This page records a search for the biaxial strain in the (11-20) plane that brings the band gap of Mg2GeSnO6 (R3) to 2.262 eV (tolerance 0.030 eV), using PBE in VASP. I have -2, -1, 0, +1 and +2 % to choose from when setting up runs, and nothing in between.

Starting at 0 %, I get 2.334 eV. That is too high, and one run does not show which way to go, so I tried +2 %. It gives 2.064 eV. From a linear estimate over the last two runs, the target should be near +0.5 %. The nearest setting I can use is +1 %: 2.202 eV. No available setting hits the target. The results for 0 % and +1 % bracket 2.262 eV, yet both miss the tolerance. I note +1 % as the closest, at 2.202 eV, and a linear interpolation puts the target at roughly +0.5 %.